Calculations at the PBE level in the unnamed code are used here to find, one by one, which of 13 crystals that contain ruthenium has a density of 18.33 g/cm³, within 0.60 g/cm³.

Below, each candidate is listed with its known mean atomic mass.

| candidate | structure | mean atomic mass (u) |
|---|---|---|
| K2Ru2B | P4mm | 58 |
| Ir3Ru2 | P-3m1 | 156 |
| AlRuN | P3m1 | 47 |
| Au2RhRu2 | P1 | 140 |
| Ru2C | P6/mmm | 71 |
| IrRuSi3 | P3m1 | 76 |
| Rb2Ru | cubic Laves | 91 |
| TaRu5 | P-62m | 114 |
| TiRu3O8 | Immm | 40 |
| BeRuF6 | Fm-3m | 28 |
| Ir5Ru | P-3m1 | 177 |
| LiRu | Fd-3m | 54 |
| Ru3B2 | P-6m2 | 65 |

In earlier results for crystals that contain ruthenium, mean atomic mass and density mostly rise together: a higher mean atomic mass goes with a higher density. This guides the choice. Starting with IrRuSi3, the calculation gives 8.08 g/cm³. The value lies below the target. A candidate with a higher mean atomic mass is needed. Ir3Ru2, at 156 u, gives 18.12 g/cm³. The search is complete after two runs, since this crystal meets the target.